We want the pressure that brings the lattice parameter c of Mg2PtPb (P6_3/mmc) to 8.412 Å, allowing 0.004 Å either way. Calculations with PET-OMat-S in UPET settle this. We can only run the calculation at 0, 0.5, 1 and 2 GPa.

At 2 GPa, the first run gives 8.378 Å. With the value too low at this point, the physics helps: pressure usually shortens the lattice parameters. Following that, the next setting is 1 GPa, which gave 8.412 Å. That is inside the tolerance for a target of 8.412 Å, so we stop after two runs.